## Effect of share of Sn replaced by Ge on the band gap of LiSnNO (Pca2_1)

The aim is to find the share of Sn replaced by Ge at which the band gap of LiSnNO (Pca2_1) reaches 3.49 eV, within 0.10 eV. This is determined by calculations with PBEsol in ABINIT. Calculations can be carried out only at the following settings: 0, 25, 50, 75 and 100 %.

The search begins at 25 %, where the result is 1.87 eV. Since the value is too low and its dependence on the setting is not yet known, a further run is made at 0 %. It gives 1.53 eV.

Since the last step went in the wrong direction, the setting is moved to the other side, to 50 %, giving 2.26 eV. The next run continues in the same direction, to 100 %, as the last step did not go far enough. It gives 3.45 eV. As this is within the tolerance of the target value, no further runs were made. The search required four runs.